For CoNi4Si10 (R-3m), the pressure is varied until the lattice parameter a comes within 0.01 Å of 3.77 Å. All runs use PBEsol in VASP 6.6.1. No setting other than 0, 3, 6 and 9 GPa is open for a run.

The first calculation is done at 6 GPa. It gives 3.75 Å.

So far the result is too low. Since pressure usually shortens the lattice parameters, the search moves to 3 GPa. The value there is 3.77 Å.

That is within the allowed distance from 3.77 Å. The search is complete.